Finding the biaxial strain in the (010) plane that gives Mg7ZnO8 (P2/m) a chosen band gap

For Mg7ZnO8 (P2/m), a band gap of 3.2 eV is targeted, with a tolerance of 0.1 eV. The biaxial strain in the (010) plane is varied, and each setting is calculated with revPBE+D3(BJ) in CP2K 2026.2. The crystal structures had been relaxed with PBE before these calculations. Only the settings -3, -1.5, 0, +1.5 and +3 % are accessible in the calculations.

The search begins at +1.5 %, which gives 3.5 eV.

This value is too high. A single run does not show which way to go, so a second run is made at +3 %. It gives 3.2 eV. This result lies within the tolerance, so the search ends here.